This search looks for the pressure that brings the lattice parameter a of BAs (zinc blende) to 4.7935 Å. A deviation of up to 0.0060 Å is accepted. All runs use PBE in ABINIT. Runs were possible only at the settings 0, 2.5, 5, 7.5 and 10 GPa.

Run one is at 7.5 GPa, with a result of 4.7288 Å. The value obtained so far is too low. Since pressure usually shortens the lattice parameters, the search moves to 5 GPa. This run gives 4.7544 Å. The last step went the right way but not far enough. The next run is at 0 GPa, further on. It gives 4.8109 Å. The last two runs suggest, on a straight line, a setting of about 1.5 GPa. The closest available choice is 2.5 GPa, which gives 4.7815 Å. The settings 0 GPa and 2.5 GPa are neighbours, and their results bracket the target of 4.7935 Å. Both results miss the tolerance. The closest result, 4.7815 Å, comes from 2.5 GPa. Interpolating linearly between the two gives an estimate of about 1.5 GPa.